### Finding the biaxial strain in the (0001) plane that gives ZnSe (wurtzite) a chosen density

The target is a density of 5.204 g/cm³ for ZnSe (wurtzite), within 0.010 g/cm³, and the variable to adjust is the biaxial strain in the (0001) plane. Each run was a calculation with MS2 in GPAW 26.7.0. Because the available runs cover just -1.5, -0.75, 0, +0.75 and +1.5 %, the question can only be answered to the resolution of these settings.

Starting at -1.5 % gives a value of 5.419 g/cm³. It is known that stretching a crystal usually lowers its density. As the result up to this point was too high, this pointed towards 0 %, which gave 5.306 g/cm³. The last two runs, joined by a straight line, point to about +1.35 %. At +1.5 %, the closest setting to that, the value is 5.197 g/cm³. This is within the tolerance, so the search ended here.